Selecting from crystals of space group R-3c by band gap

Which of 12 crystals of space group R-3c has a band gap of 2.945 eV, within 0.300 eV? The search answers this by calculating one candidate at a time with PBEsol in FLEUR.

The table below lists the known mean atomic mass of each candidate.

| candidate | mean atomic mass (u) |
|---|---|
| HgPbO3 | 91.2 |
| LiOsO3 | 49.0 |
| InBO3 | 34.7 |
| Rh2O3 | 50.8 |
| LaLuO3 | 72.4 |
| Zr3C | 71.4 |
| LuYO3 | 62.4 |
| TaAgO3 | 67.4 |
| AlF3 | 21.0 |
| CsSrF3 | 55.5 |
| Sc2O3 | 27.6 |
| LaAlO3 | 42.8 |

Among crystals of space group R-3c, a higher mean atomic mass mostly goes with a smaller band gap. The search uses this to pick candidates. AlF3 is calculated first. It gives 7.720 eV. This is above the target. The next crystal is LuYO3, whose mean atomic mass of 62.4 u is higher. It gives 2.993 eV. The tolerance is met. The search ends after two runs.